At which share of Hf replaced by Zr does the volume per atom of HfO2 (P2_1/c) reach 11.61 Å³, within 0.03 Å³? You answer this with SevenNet-0 calculations in SevenNet 0.13.0. For this task, you pick your runs from 0, 25, 50, 75 and 100 % and from nothing else.

At 50 %, the first calculation yields 11.92 Å³.

This lies too high. To learn which way the value moves, a second run at 100 % follows, giving 12.22 Å³.

Since the result moved away from the target, you go the other way to 0 %. The result is 11.63 Å³.

This lies within the tolerance, so the search stops.